Screening crystals of space group R3 by effective electron mass

Among 10 crystals of space group R3, the task is to find one with an effective electron mass of 0.23 mₑ, within 0.01 mₑ. Candidates were run with LDA in VASP, one by one. Structures were relaxed with PBEsol first, and the properties were then calculated on those fixed structures with a different method.

For reference, here is the band gap of every candidate, taken from previous calculations.

| candidate | band gap (eV) |
|---|---|
| LuAlIn2O6 | 2.5 |
| Si3Ge3N8 | 2.9 |
| Y3AlO6 | 4.5 |
| AlGaIn2O6 | 2.1 |
| Ge3Sn3N8 | 0.7 |
| Zn3TeO6 | 1.2 |
| ScAlIn2O6 | 2.8 |
| Mg2GeSnO6 | 2.6 |
| Mg2SiGeO6 | 4.7 |
| AlGa3O6 | 3.3 |

Earlier data on crystals of space group R3 point the way here. Those with a larger band gap mostly show a larger effective electron mass. The search begins with Ge3Sn3N8, which gives 0.13 mₑ. Too low, so we looked for a larger band gap. The choice is AlGaIn2O6, whose band gap is 2.1 eV, and the result is 0.23 mₑ. That matches the target of 0.23 mₑ, and the search ends with this crystal.